Which of 10 crystals that contain indium has a minimum direct gap of 3.4 eV, within 0.1 eV? The minimum direct gap is calculated with PBEsol in VASP 6.6.1, one candidate at a time.

The following table shows the formation energy of each candidate. These values come from earlier calculations.

\begin{tabular}{lrr}
\hline
candidate & structure & formation energy (eV/atom) \\
\hline
GaInB2N4 & Amm2 & -0.35 \\
NbInO4 & I-4m2 & -2.28 \\
In3BiO6 & R3 & -1.54 \\
ScNb2InO8 & P2 & -2.77 \\
AlGaIn2P4 & I-4 & -0.34 \\
Sc2GaInSiO8 & Cm & -2.58 \\
YInO3 & R32 & -2.63 \\
GaInTl2F6 & Fm-3m & -2.08 \\
InAlSb2 & I-42d & -0.09 \\
YIn5N6 & P31m & -0.29 \\
\hline
\end{tabular}

For crystals that contain indium, the formation energy and the minimum direct gap tend to move in opposite directions. Earlier results show that a higher formation energy mostly means a smaller minimum direct gap. The search follows that hint.

The search opens with YInO3. Its minimum direct gap is 2.8 eV.

The result is too low. The next pick is ScNb2InO8, with a lower formation energy of −2.77 eV/atom. It returns 3.4 eV.

This crystal matches 3.4 eV closely enough. The search is over.